We looked for the biaxial strain in the (10-10) plane at which Nb2AlC (P6_3/mmc) has a volume per atom of 13.989 Å³, to within 0.040 Å³, using PET-OMat-S in UPET. Calculations could be set up at -4.5, -3, -1.5 and 0 % and at no other settings.

We started at 0 %, which gave 14.819 Å³. Because stretching a crystal usually gives it more volume and the last result was too high, the next setting followed directly: -1.5 %. Its run gave 14.533 Å³. Drawing a straight line through the last two results put the target near -4.4 %. The closest setting we could use was -4.5 %. It gave 13.971 Å³. This was within the tolerance, so the search ended after three runs.